Which share of Si replaced by C brings the lattice parameter a of SiO2 (P3_121) to 4.483 Å, give or take 0.010 Å? The answer comes from PBEsol calculations in ABINIT 10.8.3. At present, the runs are limited to 0, 33.3, 66.7 and 100 %.

First, at 0 %: 4.950 Å.
With the first run at an extreme setting and a result above the target, there is no room to go further out. The search continues with 66.7 % and obtains 4.457 Å.
Between 0 % and 66.7 % the value passes the target. A run at 33.3 %, in that range, gives 4.485 Å.
Since this lies within the tolerance of the target, no further runs are needed.
By interpolation, the setting for exactly 4.483 Å is about 35.7 %.